The pressure required for a target mean nearest-neighbour distance of Cd2HgI3Br3 (I-4m2)

The mean nearest-neighbour distance of Cd2HgI3Br3 (I-4m2) should reach 2.8964 Å, within 0.0010 Å. The pressure needed for this is found from PBE+D3(BJ) calculations in VASP 6.6.1. Calculations are available only at the following settings: 0, 0.5, 1 and 2 GPa.

The run at 0 GPa comes first and gives 2.9019 Å. The value so far is too high. Since pressure usually brings the atoms closer together, the next run uses 1 GPa, which gives 2.8913 Å. Drawing a straight line through the last two results puts the target near 0.52 GPa. At 0.5 GPa, the nearest setting, the value is 2.8969 Å. The target of 2.8964 Å is thus met within the tolerance, and the search stops here.

The runs appear in the table below in the order in which they were carried out.

```
pressure (GPa)  mean nearest-neighbour distance (Å)
0                                            2.9019
1                                            2.8913
0.5                                          2.8969
```